Among 13 crystals of three elements, we look for an effective hole mass of 0.465 mₑ, within 0.050 mₑ. Calculations with r2SCAN in the unnamed plane-wave code test the candidates one after another. Structure relaxation was done separately, with PBE+D3(BJ). From earlier calculations, we already have the band gap for each candidate:

| candidate | structure | band gap (eV) |
|---|---|---|
| W3MoS8 | Imm2 | 0.940 |
| Ir2Br3Cl3 | Pm | 1.477 |
| AgBiO2 | P4mm | 0.336 |
| WSeS | P-6m2 | 0.676 |
| Mo3Se2S4 | Cm | 0.831 |
| SiSeS | Pbam | 2.285 |
| AlB3As4 | P-6m2 | 0.544 |
| W3MoO8 | Imm2 | 0.840 |
| WMoTe4 | Cm | 0.817 |
| Hf2Se3S | C2/m | 0.675 |
| In2SeS | P-6m2 | 0.909 |
| SiSeS | Pban | 2.175 |
| LuYCl6 | C2 | 5.137 |

The choice is guided by earlier results. In crystals of three elements, a larger band gap mostly comes with a larger effective hole mass.

The first candidate is SiSeS (Pban). Its effective hole mass comes out at 1.198 mₑ. The value is above the target. Next is AlB3As4, with a smaller band gap of 0.544 eV. It gives 0.500 mₑ. It meets the tolerance. This crystal is the answer, found after two runs.